Which of 13 crystals of space group P4/nmm has a Fermi velocity of 6.21 ×10⁵ m/s, within 0.10 ×10⁵ m/s? To answer this, the Fermi velocity was calculated for one candidate at a time with PBE in FLEUR. Before these calculations, the structures had been relaxed with PBEsol.

For each candidate, the known mean atomic mass is given in the following table.

```
candidate  mean atomic mass (u)
TiAg                         78
TiS                          40
AgMo                        102
TiAu                        122
CoCu                         61
InCu                         89
InBi                        162
NiCu                         61
CuW                         124
CuMo                         80
ZrCd                        102
GaBi                        139
ZrS                          62
```

Among crystals of space group P4/nmm, a higher mean atomic mass has mostly gone with a higher Fermi velocity in earlier results, and the choice of candidates follows this trend.

First in line is ZrS, yielding 5.68 ×10⁵ m/s.

Since the value falls short, a candidate with a higher mean atomic mass comes next. That is TiAg (78 u), which gives 4.13 ×10⁵ m/s.

Against the expectation from the mean atomic mass, TiAg moves the result away from the target, showing that other factors matter as well. Since the value is below the target, the next choice is AgMo, whose mean atomic mass is higher at 102 u. The result is 4.11 ×10⁵ m/s.

The result for AgMo moved away from the target, contrary to the rule of thumb, so the mean atomic mass is evidently not all that counts. Since the value is below the target, the next choice is GaBi, whose mean atomic mass is higher at 139 u. The result is 6.16 ×10⁵ m/s.

This matches 6.21 ×10⁵ m/s within the tolerance, and the search ends with this crystal.